For ZrTaNb4N6 (C2/m), where does the lattice parameter a hit 16.1714 Å, to within 0.0060 Å, as we vary the pressure? We find out with r2SCAN in VASP. We're limited here, because the only settings available for a run are 0, 2.5, 5 and 7.5 GPa.

Our opening run at 0 GPa yields 16.2989 Å. The value so far is too high, and since pressure usually shortens the lattice parameters, the next setting to try is 2.5 GPa, which gives 16.2554 Å. From the last two runs, a straight line suggests about 7.3 GPa. So 7.5 GPa is next, being the nearest we have, and it comes out at 16.1745 Å. That is close enough, and with three runs made the search is finished.